## Finding the biaxial strain in the (001) plane that gives SiC (zinc blende) the wanted volume per atom

At which biaxial strain in the (001) plane does the volume per atom of SiC (zinc blende) reach 9.95 Å³, within 0.02 Å³? I answer this question with LDA calculations in ABINIT 10.8.3. I can only run the calculation at the following settings: -3.6, -2.4, -1.2 and 0 %.

At 0 % the calculation gives 10.12 Å³. My result is too high at this point. Since stretching a crystal usually gives it more volume, the next setting should be -1.2 %. It gives 9.96 Å³. This result, 9.96 Å³ at -1.2 %, is within the tolerance, so the search ends after two runs.